Search over biaxial strain in the (001) plane for a prescribed strain normal to the plane of ScInN2 (P-4m2)

Using CP2K with LDA, we determined which biaxial strain in the (001) plane brings the strain normal to the plane of ScInN2 (P-4m2) to 2.78 %, allowing a deviation of 0.30 %. Runs are available at -2, -1, +1 and +2 % and at no other settings.

Starting at -1 %, we obtain 1.46 %.

Because a crystal that is stretched in a plane usually gets thinner across it, a result that is too low points towards -2 %. The calculation at that setting gives 2.85 %. As this falls within the tolerance, the search stops, having taken two runs in total.